Search among crystals that contain barium for a given Young's modulus

Which of 16 crystals that contain barium had a Young's modulus of 249.3 GPa, to within 9.0 GPa, was determined by calculating one candidate at a time with SevenNet-l3i5 in SevenNet. The volume per atom of each candidate was known from earlier calculations and is listed in the table below.

```
candidate   structure  volume per atom (Å³)
Ba2HfNbO6      P4/mmm                14.624
Ba2HfVO6       P4/mmm                13.963
BaSr2Hf3O9     P4/mmm                14.411
Ba2PbBiS6        C2/m                27.995
Ba3HfSn2O9     P4/mmm                14.736
Ba2TaRuO6      P4/mmm                13.798
BaYAs          I4/mmm                29.262
BaSrPb2O6      P4/mmm                16.171
BaPt2Se3     P4_12_12                27.715
BaSrHf2O6      Pmc2_1                14.447
BaYO3            Imma                17.379
BaCaZr2O6        Pmm2                15.113
BaSr2Ti3O9      P-3m1                12.561
BaTaNO2          P4mm                14.467
Ba2ZrNbO6       Fm-3m                14.862
BaSrCl2F2        Imma                22.484
```

The choice of candidates followed earlier results for crystals that contain barium, in which a larger volume per atom mostly came with a lower Young's modulus.

The first candidate was Ba3HfSn2O9, with a Young's modulus of 230.3 GPa. This was too low, so a crystal with a smaller volume per atom came next: Ba2TaRuO6, with 13.798 Å³. It gave 195.7 GPa. Ba2TaRuO6 did not follow the expected trend. Its result lay further from the target, showing that more than the volume per atom mattered, and the search continued from there. A result that low called for a smaller volume per atom. The next candidate, BaSr2Ti3O9, with a volume per atom of 12.561 Å³, gave 246.9 GPa. With this result, the crystal that had been sought was found after three runs.